The question is which of 9 crystals that contain oxygen reaches a bulk modulus of 109 GPa, within 2 GPa. We answer it by calculating one candidate after the other with GFN1-xTB in tblite 0.8.0. The volume per atom of each candidate is known from earlier calculations and is listed below.

| candidate | volume per atom (Å³) |
|---|---|
| MgGa2O4 (Imma) | 10.6 |
| NbRu3O8 (Cmmm) | 10.7 |
| MgGa2O4 (R3m) | 10.8 |
| MgGa4CdO8 (R3m) | 11.4 |
| RuO2 (rutile) | 10.6 |
| Ru3PbO8 (C2/m) | 11.8 |
| Ga4SnO8 (C2/m) | 11.5 |
| TiRu3O8 (C2/m) | 10.2 |
| YAl2Ga5O12 (R3) | 10.5 |

For crystals that contain oxygen, earlier results suggest that volume per atom and bulk modulus mostly move in opposite directions. A candidate with a larger volume per atom is therefore likely to have a lower bulk modulus, and we choose accordingly.

Starting with TiRu3O8, we obtain 157 GPa.

This is too high, so we turn to a crystal with a larger volume per atom: MgGa4CdO8, whose volume per atom is 11.4 Å³. It gives 98 GPa.

Too low, then, and so the next candidate should have a smaller volume per atom. We take MgGa2O4 (R3m) (10.8 Å³) and find 111 GPa.

This is the crystal we were looking for, and the search ends here after three runs.